Search over pressure for Sr2TiSnO6 (Fm-3m): the change in volume per atom should come to -2.7 % within 0.1 %. Calculations: PBE, VASP 6.6.1. Only the settings 1.5, 3, 4.5 and 6 GPa are open for runs.

At 3 GPa the calculation gives -1.8 %. The value is above the target, and the direction is not yet known. Second run at 4.5 GPa gives -2.7 %. This is within the tolerance, so the search ends.